The question addressed here is at which pressure the lattice parameter a of ZrRu (CsCl type) equals 3.2336 Å to within 0.0050 Å. Calculations with RPBE in ABINIT are used to answer it. The available runs are restricted to the settings 0, 5, 10 and 20 GPa.

Starting at 0 GPa, the calculation returns 3.2913 Å.

The last value was too high. Because pressure usually shortens the lattice parameters, the search continued at 10 GPa, where the value is 3.2349 Å. The value is within the tolerance of the target, so the search stops here, after two runs in total.